## Selecting from crystals that contain ruthenium by longitudinal speed of sound

Our target is a longitudinal speed of sound of 5.06 km/s, with a tolerance of 0.05 km/s. The candidates are 9 crystals that contain ruthenium. We compute their longitudinal speeds of sound one by one with PET-OMat-S in UPET. We already have the mean atomic mass for each crystal. It is shown in the table.

\begin{tabular}{lrr}
\hline
candidate & structure & mean atomic mass (u) \\
\hline
SrCaRu2O6 & Fm-3m & 42.58 \\
Al3CuRu2 & Cmmm & 57.77 \\
Ni3IrRu4 & Fmm2 & 96.57 \\
PdRuGe & half-Heusler & 93.37 \\
Al3Cu3Ru4 & Cm & 67.59 \\
TiTaCuRu & P4mm & 98.36 \\
LiRuP & P-62m & 46.33 \\
Fe2RuSn3 & Imma & 94.81 \\
Ni3PtRu4 & P4/mmm & 96.93 \\
\hline
\end{tabular}

We can use a trend found in earlier results for crystals that contain ruthenium. In these crystals, the longitudinal speed of sound is mostly lower where the mean atomic mass is higher. That guides our choice.

Step 1: calculate LiRuP. The result is 6.15 km/s.

The result exceeds the target. The next candidate should have a higher mean atomic mass. We take PdRuGe, whose mean atomic mass is 93.37 u, and obtain 5.05 km/s.

This lies within the tolerance. The search therefore stops at this crystal.